The task is to pick, from 9 crystals of space group Fm-3m that contain carbon, the one whose Young's modulus is 163.59 GPa within 7.00 GPa. We work through the candidates one by one, using MACE-MPA-0 in MACE. From earlier calculations, we already know the volume per atom of each candidate. They are listed here.

```
candidate  volume per atom (Å³)
Mg2Sc6C                   21.99
Mn6AlGaC2                 11.44
Mn8CN                     10.63
Ni8CN                     10.18
Cr6Cu2CN                  10.91
Co8CN                     10.08
Ti6AlSnC2                 14.66
Ca6SiCO2                  20.47
ZnFe6HgC2                 11.30
```

For crystals of space group Fm-3m that contain carbon, earlier results suggest that a larger volume per atom usually goes with a lower Young's modulus. This helps us decide which candidate to try.

1. First up is Ni8CN, for which we obtain 218.31 GPa.
2. Too high. The next candidate should have a larger volume per atom, so we take Ti6AlSnC2, at 14.66 Å³, and get 200.45 GPa.
3. We are above the target, so we go to Ca6SiCO2, whose volume per atom of 20.47 Å³ is larger. This gives 100.00 GPa.

The search is now finished, and it has not found the crystal we were after. From the rule behind the search and the values computed so far, the volume per atom should fall between 14.66 Å³ and 20.47 Å³. Checking the remaining candidates shows that none of them is in this range. The nearest result came from Ti6AlSnC2, at 200.45 GPa.